This search goes through 13 crystals that contain barium to find a formation energy of -2.8078 eV/atom, within 0.1000 eV/atom. One candidate is calculated at a time, using MACE-MPA-0 in MACE 0.3.16.

Earlier calculations give the volume per atom for each candidate, as listed below.

\begin{tabular}{lrr}
\hline
candidate & structure & volume per atom (Å³) \\
\hline
BaSr2Ti3O9 & P4/mmm & 12.5 \\
BaHf2PbO6 & Pm & 14.8 \\
BaSrTiSnO6 & Pmmm & 13.4 \\
BaIn2SbP & P6\_3mc & 33.0 \\
BaS & rock salt & 33.8 \\
BaNb2PbO6 & P4/mmm & 14.2 \\
Ba2S3 & I4\_1md & 30.0 \\
BaSrH4 & P4/mmm & 18.8 \\
Ba3Zr2TiO9 & P-3m1 & 14.6 \\
Ba2SrIrO6 & Fm-3m & 16.3 \\
BaTiSnPbO6 & Pm & 13.9 \\
Ba8Sb4H2O & I4/mmm & 35.1 \\
BaSrHfSnO6 & Pmmm & 14.4 \\
\hline
\end{tabular}

Previous results for crystals that contain barium suggest a link: a larger volume per atom mostly comes with a higher formation energy. The choice of candidates follows this.

The search starts with BaIn2SbP, which gives -0.4996 eV/atom. The value lies above the target, so the next candidate needs a smaller volume per atom. BaSr2Ti3O9, with 12.5 Å³, gives -3.2698 eV/atom. Joining the last two results by a straight line suggests a volume per atom of about 15.9 Å³. Ba2SrIrO6, at 16.3 Å³, is the nearest remaining candidate and gives -2.1865 eV/atom. The last two results, on a straight line, point to a volume per atom of about 14.1 Å³. Among those left, BaNb2PbO6 is closest with 14.2 Å³. Its result is -2.4952 eV/atom. Too high. The search moves to a smaller volume per atom and takes BaSrTiSnO6 (13.4 Å³). Its result is -2.7845 eV/atom. That settles it: this is the crystal that was looked for.